Which pressure gives Nb4Pd3P8 (P-4m2) a lattice parameter a of 3.532 Å, within 0.003 Å? Runs with PBE in VASP 6.6.1 are used to find it. Runs are available only at 0, 3, 6, 9 and 12 GPa.

The search starts at 0 GPa. The result is 3.594 Å. So far the result is too high. Because pressure usually shortens the lattice parameters, the search moved to 3 GPa. That run gave 3.573 Å. A straight line through the last two runs reaches the target at about 8.9 GPa. The nearest available setting is 9 GPa. It gives 3.538 Å. The last step went the right way but not far enough. The next run is at 12 GPa. It gives 3.522 Å. The search ends without a match. The target of 3.532 Å falls between the results for 9 GPa and 12 GPa. These are adjacent settings. Neither is within the tolerance. 9 GPa comes closest, at 3.538 Å. Interpolating linearly gives about 10.1 GPa.